We seek, among 15 crystals that contain indium, one with an elastic constant C11 of 421.7 GPa (tolerance 10.0 GPa). Candidates are calculated one by one with r2SCAN in the unnamed plane-wave code.

We begin with the volume per atom of each candidate, known from earlier calculations.

\begin{tabular}{lrr}
\hline
candidate & structure & volume per atom (Å³) \\
\hline
Sc3InN4 & R-3m & 11.690 \\
Ti2InB & P6\_3/mmc & 16.206 \\
ScAlIn2O6 & P-6m2 & 11.861 \\
Y3Sc2InSb6 & P3m1 & 28.206 \\
InAuPdSn & P3m1 & 21.209 \\
InFeCo2 & Heusler & 13.110 \\
InCuSe2 & I-42d & 24.567 \\
Cs2InBiBr6 & Fm-3m & 41.159 \\
In2S3 & R-3c & 22.304 \\
CaInAsSe & R3m & 31.869 \\
Ga2InP3 & P6\_3mc & 22.043 \\
GaIn5N6 & P31m & 14.801 \\
ScAl2InN4 & P3m1 & 12.655 \\
AlIn3N4 & R-3m & 11.523 \\
Mg3ZnIn2 & P-62m & 21.735 \\
\hline
\end{tabular}

Among crystals that contain indium, a larger volume per atom has mostly gone with a lower elastic constant C11 in earlier results, and we use this to choose.

Candidate 1 is Cs2InBiBr6, with an elastic constant C11 of 40.1 GPa. The value is too low. Moving to a smaller volume per atom, ScAl2InN4 (12.655 Å³) gives 277.8 GPa. Too low. We therefore take Sc3InN4, whose volume per atom is smaller (11.690 Å³), and obtain 419.8 GPa. This is the crystal we were looking for, so the search ends here.